You wanted to know which of the 10 crystals that contain zirconium has a band gap of 1.585 eV, within 0.040 eV. Since the band gap has to be calculated for one candidate at a time, I ran them one after another with PBE+D3(BJ) in GPAW.

Earlier calculations give the mean nearest-neighbour distance for every candidate, and I have collected these in the following table.

\begin{tabular}{lrr}
\hline
candidate & structure & mean nearest-neighbour distance (Å) \\
\hline
ZrHf2Se2S4 & P3m1 & 2.574 \\
ZrTaTeS3 & P3m1 & 2.568 \\
Zr2TiSnS8 & P2/m & 2.510 \\
ZrTi3N4Cl4 & Cmm2 & 2.164 \\
CaZrI2O2 & P4mm & 2.518 \\
ZrHf4S10 & C2/m & 2.541 \\
ZrPbS2F2 & P4mm & 2.467 \\
ZrHf2TeSe5 & Cm & 2.680 \\
Zr3TiTe4Se4 & P3m1 & 2.730 \\
ZrHf2Se6 & P-3m1 & 2.674 \\
\hline
\end{tabular}

The choice was guided by earlier results for crystals that contain zirconium, where those with a larger mean nearest-neighbour distance mostly have a smaller band gap.

To begin with I took Zr3TiTe4Se4, which gave 0.000 eV.

This was too low, which called for a smaller mean nearest-neighbour distance. I chose ZrPbS2F2 at 2.467 Å, and the result was 1.581 eV.

This is therefore the crystal the search was meant to find, reached after two runs.